**Search among crystals with the cubic perovskite structure for a target volume per atom**

The volume per atom was to come to 36.15 Å³, within 1.00 Å³, for one of 9 crystals with the cubic perovskite structure. The candidates were calculated singly with LDA in VASP.

Known values of the mean atomic mass for the candidates were as follows:

```
candidate  mean atomic mass (u)
LaBeO3                     39.2
KSrBr3                     73.3
NaTiSe3                    61.6
FePbO3                     62.2
BaTiO3                     46.6
BaScO3                     46.1
SrCoO3                     38.9
CsSnBr3                    98.3
PbZrO3                     69.3
```

Earlier results for crystals with the cubic perovskite structure showed that those with a higher mean atomic mass mostly had a larger volume per atom. This guided the choice of candidates. The calculation for FePbO3, taken first, gave 10.67 Å³. Too low, so the search moved to a higher mean atomic mass, choosing CsSnBr3 at 98.3 u. It gave 36.40 Å³. That result was within the tolerance, and the search among the crystals ended with this one.